# A crystal with a set band gap among crystals of four elements

Search over 11 crystals of four elements. Target band gap: 3.43 eV within 0.10 eV. Each candidate is a separate HSE06 calculation in the unnamed code. Geometry relaxation was done separately, using r2SCAN. The table lists the mean atomic mass of all candidates, known beforehand.

```json
[
  {"candidate": "Al3InBAs5 (R3m)", "mean atomic mass (u)": 58.1},
  {"candidate": "AgCSN (R3m)", "mean atomic mass (u)": 41.5},
  {"candidate": "Si3GeSn2N8 (Pm)", "mean atomic mass (u)": 36.2},
  {"candidate": "SrLaNb2O6 (I-42m)", "mean atomic mass (u)": 50.8},
  {"candidate": "ScAlInN3 (P3m1)", "mean atomic mass (u)": 38.1},
  {"candidate": "BaPdSiGe2 (I4mm)", "mean atomic mass (u)": 83.4},
  {"candidate": "Ba2CaTi3O9 (P-3m1)", "mean atomic mass (u)": 40.2},
  {"candidate": "Ba2SrTi3O9 (P-3m1)", "mean atomic mass (u)": 43.3},
  {"candidate": "Lu2YAlN4 (R3m)", "mean atomic mass (u)": 65.2},
  {"candidate": "SrLuFe2O5 (P4/mmm)", "mean atomic mass (u)": 50.5},
  {"candidate": "Al2Ga2SnO8 (C2/m)", "mean atomic mass (u)": 33.9}
]
```

Earlier results for crystals of four elements show a trend. Those with a higher mean atomic mass mostly have a smaller band gap. This guides the choice of the next candidate.

Starting candidate: BaPdSiGe2, with 0.00 eV.

The result is below the target. SrLaNb2O6 has a lower mean atomic mass (50.8 u) and is tried next. It gives 0.00 eV.

The value is too low, so the search moves to a lower mean atomic mass. Al2Ga2SnO8 has 33.9 u, and its result is 4.84 eV.

Linear estimate: mean atomic mass about 38.8 u. Closest left: ScAlInN3, at 38.1 u. Value: 2.45 eV.

A straight line through the last two results puts the target at a mean atomic mass of about 36.4 u. Si3GeSn2N8 comes nearest among those left, at 36.2 u. It gives 3.42 eV.

This is the crystal the search was for. The search ends.